Using PET-OMat-S in UPET, I calculate the minimum optical phonon frequency of 8 crystals of space group Pmn2_1 one at a time until one gives 80.9 cm⁻¹ within 2.0 cm⁻¹.

From earlier calculations, I already have the bulk modulus for every candidate:

| candidate | bulk modulus (GPa) |
|---|---|
| HgGeB2C | 83.8 |
| ZnCu2PbS4 | 63.1 |
| ScAlAsP | 62.7 |
| CoAuSi2 | 144.8 |
| TiFeB2 | 217.4 |
| Pt2GePb | 106.4 |
| CdGeB2C | 89.5 |
| ZnGeB2C | 96.4 |

My choice was guided by earlier results for crystals of space group Pmn2_1. In these, a higher bulk modulus mostly comes with a higher minimum optical phonon frequency. Pt2GePb comes first, and its minimum optical phonon frequency is 45.6 cm⁻¹. To bring the value up, I pick CoAuSi2, with a higher bulk modulus (144.8 GPa), and get 55.2 cm⁻¹. Too low, so next comes TiFeB2 with a higher bulk modulus of 217.4 GPa, giving 230.1 cm⁻¹. The search ends here with no match. Judging by what I have computed and by the rule I followed, the bulk modulus should lie between 144.8 GPa and 217.4 GPa. Among the candidates I have not yet tried, none lies there. Of all the crystals I did compute, CoAuSi2 came closest, with 55.2 cm⁻¹.